## Which of the crystals of space group P-6 comes closest to a target elastic constant C12

The question is which of 9 crystals of space group P-6 has an elastic constant C12 of 151 GPa, within 7 GPa. The elastic constant C12 is calculated with PET-OMat-S in UPET 0.3.1, one candidate at a time.

The table below lists the mean nearest-neighbour distance of each candidate, as known from earlier calculations.

```
candidate    mean nearest-neighbour distance (Å)
Ni3Ir3Si2Ge                                 2.35
TaNbP2                                      2.45
Ti3CrMo2N6                                  2.01
Ti3Si3N8                                    1.80
Ca3Ag3BiP2                                  2.85
TaCrC2                                      2.01
Ca3Au3Sb2P                                  2.83
Ti6FeTeS                                    2.51
Ba3Sr3Zn2N6                                 2.27
```

The choice is guided by a trend seen in earlier results for crystals of space group P-6: a larger mean nearest-neighbour distance mostly goes with a lower elastic constant C12.

Starting with Ti6FeTeS, the result is 103 GPa. The value falls short, so the choice falls on Ba3Sr3Zn2N6, which has a smaller mean nearest-neighbour distance of 2.27 Å. It gives 23 GPa. That moved away from the target for Ba3Sr3Zn2N6, so the rule based on mean nearest-neighbour distance clearly has limits. To bring the value up, Ti3Si3N8 is next, as its mean nearest-neighbour distance is smaller (1.80 Å). The result is 157 GPa. It falls within the tolerance, so the crystal has been found.